Determination of the strain along [111] under uniaxial stress yielding a specified density for Zr3HfC4 (Pm-3m)

The question is at which strain along [111] under uniaxial stress the density of Zr3HfC4 (Pm-3m) comes to 7.917 g/cm³, within 0.007 g/cm³. It was answered by calculations with SevenNet-0 using SevenNet 0.13.0. The settings available for the runs are limited to -2, -1, 0, +1 and +2 %.

At +2 %, the first calculation yielded 7.903 g/cm³. Because stretching a crystal usually lowers its density, a value that is too low indicates on which side the next setting should lie. Accordingly, +1 % was tried, with a result of 7.938 g/cm³. Between +1 % and +2 %, two neighbouring settings, the target of 7.917 g/cm³ is passed, but neither result lies within the tolerance. The nearer one belongs to +2 % and amounts to 7.903 g/cm³. On a straight line between the two, the target would be reached at about +1.6 %.